Which biaxial strain in the (111) plane gives the target in-plane stress for ErSb (rock salt)

To find out which biaxial strain in the (111) plane brought the in-plane stress of ErSb (rock salt) to -1.47 GPa (within 0.10 GPa), I did a series of calculations in SevenNet 0.13.0 with SevenNet-l3i5. I was limited to runs at -2, -1, +1 and +2 %, so no intermediate settings were tried.

At +1 %, the first result was 0.72 GPa. The result so far was too high, and more stretching needs more tensile stress. That pointed to -1 % as the next setting, which gave -0.71 GPa. From a linear estimate based on the last two runs, the target lay at about -2.1 %. I used -2 %, the nearest setting available, and got -1.43 GPa. That was within the tolerance of the target, so the search stopped there.